Which of the crystals that contain molybdenum has the required phonon-limited resistivity at 300 K

The task is to find which of 9 crystals that contain molybdenum has a phonon-limited resistivity at 300 K of 15 μΩ cm, within 1 μΩ cm. The phonon-limited resistivity at 300 K is computed with PBEsol in the unnamed code, one candidate at a time.

For each candidate we already have the Fermi velocity from previous calculations, as listed here:

| candidate | structure | mean Fermi velocity (×10⁵ m/s) |
|---|---|---|
| NbWMo | I4mm | 8.055 |
| W2Mo | CdI2 type | 7.931 |
| CoCuRhMo | I-4m2 | 3.025 |
| Ti2CuMo | P4/mmm | 3.233 |
| NiPtMo2 | Pmm2 | 3.332 |
| TiAlWMo | P4mm | 2.912 |
| AgIrWMo | Pmm2 | 3.922 |
| TiMo2 | CdI2 type | 3.995 |
| TaMo2 | P-3m1 | 7.355 |

We rely on a trend seen earlier for crystals that contain molybdenum: where the Fermi velocity is higher, the phonon-limited resistivity at 300 K is mostly lower. This helps decide which candidate comes next.

First up is W2Mo, with a calculated phonon-limited resistivity at 300 K of 5 μΩ cm.

Too low. We move to a crystal with a lower Fermi velocity, namely TaMo2 (7.355 ×10⁵ m/s), which gives 4 μΩ cm.

TaMo2 did not follow the rule of thumb and moved the result away from the target. We continue, keeping in mind that Fermi velocity is not the whole story. To bring the value up toward the target, we try a lower Fermi velocity. TiMo2, at 3.995 ×10⁵ m/s, gives 15 μΩ cm.

This crystal falls within the tolerance of the target, so the search ends with it.